Aim: find the biaxial strain in the (110) plane at which RuO2 (rutile) has a density of 7.054 g/cm³, within 0.020 g/cm³. The runs use HSE06 in the unnamed plane-wave code. Only -1.5, 0, +1.5 and +3 % are on offer as run settings.

Starting at 0 %, the result is 7.218 g/cm³.

Because stretching a crystal usually lowers its density, and the current value is too high, +1.5 % is the setting to try next. It gives 7.052 g/cm³. That is near enough to 7.054 g/cm³. Search finished after two runs.